Which of 10 films that contain antimony has an ionisation energy of 5.15 eV, within 0.02 eV? The ionisation energy is calculated for one candidate at a time, with PBEsol in VASP.

The mean nearest-neighbour distance of every candidate is known from earlier calculations. It is listed in the following table.

| candidate | crystal structure | film | mean nearest-neighbour distance (Å) |
|---|---|---|---|
| GaBSb2(11-20) | R3m | 8.0 Å | 2.352 |
| Ga3SbAsP(11-20) | P3m1 | 4.1 Å | 2.389 |
| In3SbAsP(010) | Imm2 | 6.5 Å | 2.628 |
| Ga5SbAs4(11-20) | R3m | 4.1 Å | 2.423 |
| SrCd2SbAs(11-20) | – | 9 Å, As at the surface | 2.818 |
| In2SbAs(11-20) | R3m | 8.9 Å | 2.675 |
| AlSb(110) | – | 9 Å, Sb at the surface | 2.658 |
| ZnAlSbTe(11-20) | R3m | 6.5 Å | 2.617 |
| BSbO4(100) | I-4 | 9.6 Å | 1.529 |
| Al6SbAs2P3(100) | C2 | 6.0 Å | 2.390 |

Earlier results for films that contain antimony suggest a rule. A larger mean nearest-neighbour distance mostly comes with a lower ionisation energy. Candidates were chosen with this in mind. The search begins with ZnAlSbTe(11-20), which gives 5.06 eV. The result is too low. The next crystal, Ga5SbAs4(11-20), has a smaller mean nearest-neighbour distance of 2.423 Å. It yields 5.14 eV. This is the crystal that was looked for. No further crystals were checked.